We sought the share of Ti replaced by Mg at which the lattice parameter b of TiSi2 (Fddd) reaches 8.3359 Å, within 0.0100 Å. The lattice parameter b was calculated with r2SCAN in the unnamed code. Only 0, 6.25, 12.5 and 25 % are available as settings for the runs.

The first run, at 0 %, gives 8.2260 Å. An extreme setting was tried first. It gave a value that was too low, which left settings on one side only. The second run, with 12.5 %, gave 8.2903 Å. A straight line through the last two runs points to about 21.4 %. The run at 25 %, the nearest setting, gives 8.3618 Å. Neither 12.5 % nor 25 % gives a result within the tolerance, although the two settings are neighbours and the target of 8.3359 Å lies between their results. The best result is 8.3618 Å, for 25 %. A straight line through both results reaches the target at roughly 20.5 %.

We list the runs in the table below. They appear in the order in which they were made.

| share replaced (%) | b (Å) |
|---|---|
| 0 | 8.2260 |
| 12.5 | 8.2903 |
| 25 | 8.3618 |